At which strain along [100] under uniaxial stress does the transverse strain of ZnAgPt6 (P4/mmm) reach 0.392 %, within 0.040 %? I answer this with PBEsol calculations in VASP. Runs are available at -1, -0.5, +0.5 and +1 % and at no other settings.

I start at +1 % and obtain −0.397 %.

Result so far: too low. It is known that a crystal that is stretched in one direction usually shrinks across it, which points to +0.5 %. That run gives −0.200 %.

A linear estimate from the two latest runs gives about −1.00 %. The closest setting I can use is −1 %. It gives 0.420 %.

The value is close enough to 0.392 %, so I end the search after three runs.

I summarise all of these runs in the following table, in the order made.

```json
[
  {"strain (%)": 1, "transverse strain (%)": -0.397},
  {"strain (%)": 0.5, "transverse strain (%)": -0.200},
  {"strain (%)": -1, "transverse strain (%)": 0.420}
]
```